## Search over strain along [100] under uniaxial stress for a chosen uniaxial stress of BaMgTe2O7 (Ama2)

The aim was to find the strain along [100] under uniaxial stress at which the uniaxial stress of BaMgTe2O7 (Ama2) reached -2.8 GPa, within 0.5 GPa. Calculations with PBE in GPAW 26.7.0 were used. Runs were possible only at -3, -1.5, +1.5 and +3 %.

A first calculation at -3 % returned -5.6 GPa.

The value so far was too low. Since more stretching needs more tensile stress, the next run used -1.5 %, which gave -2.7 GPa.

The tolerance was met at this point, and the search for -2.8 GPa was complete.